## The formation energy of crystals that contain tantalum and the search for a target value

Here 11 crystals that contain tantalum are screened for a formation energy of -3.0980 eV/atom, within 0.1000 eV/atom. The formation energy of each candidate is computed separately with PBE in Quantum ESPRESSO.

The table below lists the mean nearest-neighbour distance for each candidate. The values come from earlier calculations.

```json
[
  {"candidate": "K2TaNbO6", "structure": "R3m", "mean nearest-neighbour distance (Å)": 2.100},
  {"candidate": "RbTaO3", "structure": "Amm2", "mean nearest-neighbour distance (Å)": 2.113},
  {"candidate": "Ba2TaBiO6", "structure": "Fm-3m", "mean nearest-neighbour distance (Å)": 2.245},
  {"candidate": "TiTaCuRu", "structure": "F-43m", "mean nearest-neighbour distance (Å)": 2.702},
  {"candidate": "ScTaO4", "structure": "C2/c", "mean nearest-neighbour distance (Å)": 1.955},
  {"candidate": "TaNbIrRu5", "structure": "Pmm2", "mean nearest-neighbour distance (Å)": 2.749},
  {"candidate": "Ta3NbRu4", "structure": "I4/mmm", "mean nearest-neighbour distance (Å)": 2.724},
  {"candidate": "Y2TaBiO7", "structure": "Imma", "mean nearest-neighbour distance (Å)": 2.123},
  {"candidate": "TaAgN2", "structure": "R-3m", "mean nearest-neighbour distance (Å)": 2.108},
  {"candidate": "TaFeNiPt", "structure": "P4mm", "mean nearest-neighbour distance (Å)": 2.614},
  {"candidate": "TaNb3N4", "structure": "Pmm2", "mean nearest-neighbour distance (Å)": 2.208}
]
```

For crystals that contain tantalum, earlier results link mean nearest-neighbour distance and formation energy. Those with a larger mean nearest-neighbour distance mostly have a higher formation energy. This relation guides the choice.

TaNbIrRu5 is calculated first. The result is -0.2585 eV/atom. Since the result is too high, K2TaNbO6 is chosen next for its smaller mean nearest-neighbour distance of 2.100 Å. It yields -2.5958 eV/atom. A straight line through the last two points indicates a mean nearest-neighbour distance of about 1.961 Å, and ScTaO4, whose mean nearest-neighbour distance of 1.955 Å is the nearest among the rest, returns -3.1296 eV/atom. The target was -3.0980 eV/atom, and this result lies within the tolerance. This crystal is therefore the one that was sought.